Which of 8 crystals of space group P-3m1 has a longitudinal speed of sound of 3.331 km/s, within 0.200 km/s? Longitudinal speed of sound is calculated one candidate at a time with PBEsol in Quantum ESPRESSO. Known mean atomic mass of the candidates:

| candidate | mean atomic mass (u) |
|---|---|
| CsRb2I3 | 114.09 |
| ScGa2InO6 | 39.52 |
| SrZn2As2 | 73.64 |
| CdPb2Se3 | 127.29 |
| Hf2TiN3 | 74.48 |
| BaAl2C2 | 43.06 |
| La2O3 | 65.16 |
| Al2GaN3 | 27.62 |

Among crystals of space group P-3m1, a higher mean atomic mass has mostly gone with a lower longitudinal speed of sound in earlier results. The choice follows this.

Run 1 is Al2GaN3, with longitudinal speed of sound at 9.831 km/s. The result is too high, so CdPb2Se3 follows, its mean atomic mass higher at 127.29 u. Result 3.376 km/s. This is the crystal sought, found after two runs.